Adjusting the biaxial strain in the (10-10) plane to reach a target maximum zone-centre phonon frequency without LO shift in B6P (R-3m)

The task is to find the biaxial strain in the (10-10) plane at which B6P (R-3m) has a maximum zone-centre phonon frequency without LO shift of 1055 cm⁻¹, within 4 cm⁻¹. For this, calculations are made with PBEsol in VASP. Runs are restricted to a fixed set of settings, namely -2, -1, 0, +1 and +2 %.

The first run is made at +2 %, and a value of 1022 cm⁻¹ is obtained. A value that is too low was found at the first setting, which lies at the edge of the available range. All remaining candidates are on one side of it. +1 % is therefore chosen, and the result is 1039 cm⁻¹. If a straight line is drawn through the last two results, the target is reached at about +0.1 %. The run is made at the nearest available setting, 0 %, and gives 1057 cm⁻¹. This is within the tolerance, so the search is complete.

A complete list of the runs, in the order in which they were made, is given below.

```
strain (%),"max. phonon at Γ, no LO shift (cm⁻¹)"
2,1022
1,1039
0,1057
```